# Films with (111) faces screened for ionisation energy

Among 9 films with (111) faces, I searched for one with an ionisation energy of 4.12 eV, within 0.10 eV. The calculations used PBE in VASP 6.6.1, one candidate per run.

From earlier calculations we have the band gap for each candidate:

\begin{tabular}{lrrr}
\hline
candidate & crystal structure & film & band gap (eV) \\
\hline
Mg3P2(111) & Pn-3m & 10.4 Å & 1.3 \\
Na2Li4Te3(111) & – & 11 Å, Na at the surface & 1.6 \\
Cs2TeCl6(111) & Fm-3m & 12.5 Å & 2.8 \\
BaF2(111) & fluorite & 3.6 Å & 5.6 \\
K2S(111) & antifluorite & 17.2 Å & 2.1 \\
Rb2TeCl6(111) & Fm-3m & 12.2 Å & 2.7 \\
C(111) & diamond & 4.1 Å, H-capped & 3.0 \\
Rb2TiCl6(111) & Fm-3m & 17.7 Å & 2.2 \\
Mg2Ge(111) & antifluorite & 14.8 Å & 0.4 \\
\hline
\end{tabular}

Among films with (111) faces, a larger band gap mostly goes with a higher ionisation energy. That is what earlier results show. It guided my choice here.

The first candidate is BaF2(111). Its ionisation energy comes out as 7.09 eV. Too high, so I picked C(111), whose band gap is smaller at 3.0 eV. Its result is 4.09 eV. That settles it, after two runs in total.